Tuning the volume per atom of MnS (NiAs type) by strain along [0001] under uniaxial stress

Which strain along [0001] under uniaxial stress brings the volume per atom of MnS (NiAs type) to 15.800 Å³, within 0.020 Å³? PBE calculations in VASP are made at several settings to find out. The available settings are limited to -3.6, -2.4, -1.2 and 0 %.

Starting at 0 % gives a value of 16.139 Å³.

It is known that stretching a crystal usually gives it more volume. The value so far being too high, -2.4 % was chosen next and gave 15.918 Å³.

A linear estimate points to roughly -3.7 %, so the next run is at the nearest setting, -3.6 %. It gives 15.814 Å³.

The value is close enough to the target, so no further run is needed. The search took three runs.